The question is which of 10 films with (11-20) faces that contain arsenic has a work function of 4.83 eV, within 0.03 eV. The work function is calculated with PBEsol in GPAW, one candidate at a time. Earlier calculations give the following mean nearest-neighbour distances for the candidates:

```
candidate         crystal structure                    film  mean nearest-neighbour distance (Å)
GaCuPtAs(11-20)                P3m1                   7.6 Å                               2.4059
CdSnAs2(11-20)                 R-3m                   8.0 Å                               2.7068
SrMn2As2(11-20)               P-3m1                   4.0 Å                               2.4798
Ga3Sb2As(11-20)                P3m1                   6.3 Å                               2.5539
Cu2AsCl(11-20)                 P3m1                   8.3 Å                               2.2565
Al5Sb2As3(11-20)                  –  9 Å, Sb at the surface                               2.5915
BeGeAs2(11-20)                 P3m1                   5.7 Å                               2.2694
GaBAs2(11-20)                   R3m                   5.5 Å                               2.1538
CdSnAsP(11-20)                  R3m                   6.4 Å                               2.5454
FeNiAs2(11-20)                    –  7 Å, Fe at the surface                               2.3471
```

Looking at earlier results for films with (11-20) faces that contain arsenic, the ones with a larger mean nearest-neighbour distance mostly show a smaller work function, so the mean nearest-neighbour distance serves as a guide in the choice. Starting with GaBAs2(11-20), the result is 5.06 eV. The result is above the target, so I moved to a crystal with a larger mean nearest-neighbour distance, namely Cu2AsCl(11-20) (2.2565 Å). That gives 5.42 eV. That goes against the rule of thumb: Cu2AsCl(11-20) is further from the target, so the mean nearest-neighbour distance alone doesn't decide it. To bring the value down, the next candidate needs a larger mean nearest-neighbour distance. That is SrMn2As2(11-20), with 2.4798 Å, which gives 3.48 eV. Drawing a straight line through the last two points, the target sits near a mean nearest-neighbour distance of 2.3244 Å. The closest remaining crystal is FeNiAs2(11-20), at 2.3471 Å, which gives 4.95 eV. Fitting a straight line to the last two results gives a mean nearest-neighbour distance of about 2.3579 Å. The remaining candidate closest to that is GaCuPtAs(11-20) (2.4059 Å), and it comes out at 4.81 eV. So this crystal is the one, found after five runs.